For NbW3S8 (Pmm2), the transverse strain is to be brought to −0.317 %, within 0.040 %, by varying the strain along [001] under uniaxial stress. Calculations with GFN1-xTB in tblite 0.8.0 supply the values. Only the settings -2.4, -1.2, +1.2 and +2.4 % can be computed.

The search begins at −2.4 %, which gives 0.431 %. So far the result is too high. It is known that a crystal that is stretched in one direction usually shrinks across it. The search therefore moves to +1.2 %, which gives −0.200 %.

The last two runs, joined by a straight line, meet the target near +1.9 %. Of the available settings, +2.4 % is closest. It gives −0.399 %. The results for +1.2 % and +2.4 %, two neighbouring settings, enclose the target of −0.317 %, yet neither is within the tolerance. No setting is found. The best available is +2.4 %, with −0.399 %. Linear interpolation between the two suggests about +1.9 %.

The table gives every run in order of execution.

```
strain (%),transverse strain (%)
-2.4,0.431
1.2,-0.200
2.4,-0.399
```